We want the biaxial strain in the (001) plane that brings the volume per atom of TaNbO5 (Pm) to 14.04 Å³, give or take 0.03 Å³. Calculations with PBEsol, run in VASP 6.6.1, are used to find it. For reference, the available settings are -1.5, -0.75, 0, +0.75 and +1.5 %, and no others.

A first calculation at 0 % comes out at 13.77 Å³.
+0.75 % was chosen next because stretching a crystal usually gives it more volume and the last value was too low. It comes out at 13.91 Å³.
The last two runs, joined by a straight line, point to roughly +1.45 %. Running at +1.5 %, the nearest available, gives 14.06 Å³.
Inside the tolerance, so no further runs are needed. Three runs in all.